Finding the biaxial strain in the (110) plane that gives Si2GeSn (P-4m2) a chosen strain normal to the plane

The aim is to set the biaxial strain in the (110) plane so that Si2GeSn (P-4m2) reaches a strain normal to the plane of 1.0 %, to within 0.1 %. Calculations with PET-MAD-S 1.6 in UPET 0.3.1 are used for this. Only a fixed set of settings is allowed: -1, -0.5, +0.5 and +1 %.

Run one, at -0.5 %, returns 0.5 %. The current value is too low. It is known that a crystal that is stretched in a plane usually gets thinner across it. This points towards -1 %, which gives 1.0 %. The result falls within the tolerance. No further runs are needed.